I looked among 11 crystals that contain rhodium for a formation energy of −0.55 eV/atom, within 0.04 eV/atom. The formation energy was calculated for one candidate after another, with RPA@r2SCAN in VASP 6.6.1. Before the calculations, the crystal structures had been relaxed with r2SCAN. The known mean atomic mass of the candidates is as follows.

```
candidate,mean atomic mass (u)
TaRh (P4/mmm),142
HfRhP (half-Heusler),104
ZrRhAs (half-Heusler),90
Rh2WMo (P4/mmm),121
LiScRhSb (F-43m),69
HfRhBi (half-Heusler),163
RhW (P4/mmm),143
HfRhSb (half-Heusler),134
AlGaRh2 (Heusler),76
NbRhSn (half-Heusler),105
ScRhTe (half-Heusler),92
```

Among crystals that contain rhodium, earlier results show that those with a higher mean atomic mass mostly have a higher formation energy. I used this to guide the choice.

1. A first run for TaRh gives −0.47 eV/atom.
2. That is too high, so I turned next to a crystal with a lower mean atomic mass: Rh2WMo, whose mean atomic mass is 121 u. It gives −0.16 eV/atom.
3. Against the rule of thumb, Rh2WMo took the result further from the target. The mean atomic mass alone does not decide the outcome, and the search goes on. Since the result is too high, the next candidate has a lower mean atomic mass. I chose ScRhTe (92 u), which gives −1.13 eV/atom.
4. A straight line through the last two results puts the target at a mean atomic mass of about 109 u. Of the remaining candidates, NbRhSn comes closest (105 u), and it gives −0.56 eV/atom.

This is the crystal sought, with a value that matches −0.55 eV/atom within the tolerance.